The question addressed here is at which pressure the density of Al2SbP (R3m) equals 3.565 g/cm³ to within 0.005 g/cm³. Calculations with PBE+D3 in CP2K 2026.2 are used to answer it. The available runs are restricted to the settings 0, 0.5, 1 and 2 GPa.

Starting at 0.5 GPa, the calculation returns 3.485 g/cm³.

As the current value is too low and pressure raises the density, the search moves to 2 GPa. The result there is 3.563 g/cm³. The result agrees with the target of 3.565 g/cm³ within the tolerance, so no further run is needed.